**Selection among crystals of three elements by transverse speed of sound**

Calculations with MACE-MPA-0 in MACE 0.3.16 are used to find, among 13 crystals of three elements, one with a transverse speed of sound of 3.8 km/s within 0.1 km/s. Each calculation treats a single candidate. Earlier calculations provide the volume per atom for all candidates. These values are collected below.

| candidate | structure | volume per atom (Å³) |
|---|---|---|
| TiIrAs | half-Heusler | 17.680 |
| Ca3ZnO4 | Pm-3m | 13.182 |
| NiAgRu6 | P-6m2 | 13.801 |
| Y2Mg3Bi4 | P-43m | 37.844 |
| Sn3Te2S | I4/mmm | 30.210 |
| AlInP2 | P-4m2 | 23.486 |
| Mg2SeS | P-4m2 | 25.230 |
| TiNiSi | P-62m | 13.185 |
| BaSrAl8 | C2/m | 22.928 |
| MgGeSe3 | R-3 | 23.311 |
| ZnPb3Se4 | Pm-3m | 27.726 |
| GaIr3Ge2 | P6/mmm | 17.115 |
| HfSiS4 | I4_1/amd | 21.152 |

The selection relies on a trend found earlier for crystals of three elements: a larger volume per atom mostly accompanies a lower transverse speed of sound.

1. For Y2Mg3Bi4, the first candidate, the calculation gives 0.9 km/s.
2. Too low a result calls for a smaller volume per atom. The candidate NiAgRu6, at 13.801 Å³, gives 3.1 km/s.
3. Since the value is too low, the search moves to a smaller volume per atom and takes Ca3ZnO4 (13.182 Å³), which yields 4.2 km/s.
4. Being above the target, the result points to a crystal with a larger volume per atom. For TiNiSi, with 13.185 Å³, the calculation gives 3.7 km/s.

This crystal is therefore the one sought, and the search ends.